This protocol describes a search through 9 films that contain barium for an ionisation energy of 3.55 eV, within 0.10 eV. The candidates are calculated one by one with the unnamed plane-wave code at the r2SCAN level. We begin from values obtained in earlier calculations. The mean nearest-neighbour distance of each candidate is shown below.

| candidate | crystal structure | film | mean nearest-neighbour distance (Å) |
|---|---|---|---|
| BaLi2GeS4(100) | I-42m | 10.0 Å | 2.39 |
| BaAgP(11-20) | P6_3/mmc | 6.6 Å | 2.73 |
| Ba2YNbO6(110) | Fm-3m | 8.9 Å | 2.15 |
| BaZnF4(010) | Cmc2_1 | 7.3 Å | 2.10 |
| BaO(001) | rock salt | 5.5 Å | 2.48 |
| BaSe2(010) | C2/c | 4.8 Å | 2.65 |
| BaY2NiO5(100) | Immm | 5.6 Å | 2.17 |
| BaMoO4(001) | I4_1/a | 12.6 Å | 1.93 |
| Ba2FeBiO6(110) | Fm-3m | 8.7 Å | 2.09 |

For films that contain barium, earlier results indicate that the ionisation energy is mostly lower when the mean nearest-neighbour distance is larger. The next candidate is chosen with this in mind. The first calculation, for BaLi2GeS4(100), gives 6.36 eV. The value exceeds the target. A candidate with a larger mean nearest-neighbour distance is BaAgP(11-20) (2.73 Å), and its result is 3.58 eV. This value matches the target of 3.55 eV, so the crystal is the one sought, and we stop here.